The aim is to identify one of 14 crystals of space group P-3m1 with an elastic constant C11 of 53 GPa, accurate to 10 GPa, and MACE-MPA-0 calculations in MACE are carried out candidate by candidate.

The mean nearest-neighbour distance of each candidate is known from earlier calculations and is listed in the following table.

| candidate | mean nearest-neighbour distance (Å) |
|---|---|
| Fe3Co2Pd | 2.46 |
| CoCu2Pd3Sn6 | 2.66 |
| CdPb2Te3 | 3.18 |
| Al6NiAg3 | 2.56 |
| Nb6CN2 | 2.18 |
| Al3Co2 | 2.43 |
| Fe3Co2Ni | 2.47 |
| TiMnSb2 | 2.74 |
| LaSi2Ge2 | 2.60 |
| CoCu2Ag3Sn6 | 2.69 |
| Sn3Se2S | 2.98 |
| Mg2Cd4Se3S3 | 2.75 |
| CoIr2Si6 | 2.38 |
| CoPt2Si6 | 2.38 |

Among crystals of space group P-3m1, earlier results indicate that a larger mean nearest-neighbour distance mostly goes together with a lower elastic constant C11, which served as a guide in selecting the next candidate. The first calculation, for Fe3Co2Pd, returns 318 GPa. Because the last value is too high, Sn3Se2S is chosen next for its larger mean nearest-neighbour distance of 2.98 Å, yielding 75 GPa. The value lies above the target, which points to a candidate whose mean nearest-neighbour distance is larger. For CdPb2Te3, with 3.18 Å, the result is 58 GPa. This value matches the target of 53 GPa within the tolerance, so this crystal is the one sought.